Task: among 11 films with (11-20) faces, find one with an ionisation energy of 4.52 eV to within 0.06 eV. Candidates are calculated one after another with PBEsol in VASP 6.6.1. Earlier calculations give the band gap for all candidates, collected in this table.

```
candidate,crystal structure,film,band gap (eV)
Cd2HgS3(11-20),P3m1,8.3 Å,1.285
MgZnO2(11-20),R3m,4.8 Å,2.033
ZnCd2Te2Se(11-20),P3m1,8.8 Å,1.403
Si2PbC3(11-20),P3m1,9.9 Å,0.455
TiSiC2(11-20),R3m,6.3 Å,0.758
Ga3AlAs4(11-20),R3m,6.0 Å,0.154
Gd2O3(11-20),P-3m1,3.7 Å,2.434
Ga5As4P(11-20),R3m,7.9 Å,0.938
Al3GaSb4(11-20),R3m,8.7 Å,0.611
Sc2Ni2SnTe(11-20),R3m,4.3 Å,0.236
MgZn3HgS5(11-20),R3m,3.9 Å,2.418
```

The choice is guided by earlier results for films with (11-20) faces, where a larger band gap mostly came with a higher ionisation energy. Si2PbC3(11-20) goes first and gives 4.29 eV. Too low, so we chose TiSiC2(11-20), with a larger band gap of 0.758 eV. It gives 4.31 eV. Below target. Next is Ga5As4P(11-20), with a larger band gap (0.938 eV). Result: 5.03 eV. Wrapping up the search here. None of the candidates we haven't tried has a band gap between 0.758 eV and 0.938 eV, which is where the results so far and the guiding rule say the wanted crystal should be. TiSiC2(11-20) came closest with 4.31 eV.